I went looking among 16 crystals of space group C2 for one with a minimum direct gap of 4.89 eV (tolerance 0.20 eV), running VASP with PBE0 on one candidate after another. All structures had been relaxed with PBEsol first, and I used them as they were.

For guidance I used the known mean atomic mass of each candidate, given in this table.

```
candidate   mean atomic mass (u)
YScSi2O7                      27
ScAlSi2O7                     22
BaTi2O5                       39
ScInSi2O7                     30
In2B3N5                       33
Ti3GeO8                       29
SiO2                          20
Sc2Cu2SeS3                    49
SiGe3O8                       31
LaScSi2O7                     32
TiSi2O6                       22
V2ZnO6                        29
TiGe2O6                       32
Si2GeO6                       25
Tl3Cu5O4                      83
Al2B3N5                       16
```

From what we already know about crystals of space group C2, a smaller minimum direct gap usually comes with a higher mean atomic mass. That guided the next pick.

For LaScSi2O7, my first calculation, I got 7.49 eV. That was too high. I tried Sc2Cu2SeS3 next, with a mean atomic mass of 49 u, which is higher, and found 3.08 eV. The last two points, on a straight line, suggest a mean atomic mass of about 42 u. Among those left, BaTi2O5 is nearest with 39 u. It came out at 4.83 eV. That makes this the crystal I was after, matching 4.89 eV closely enough.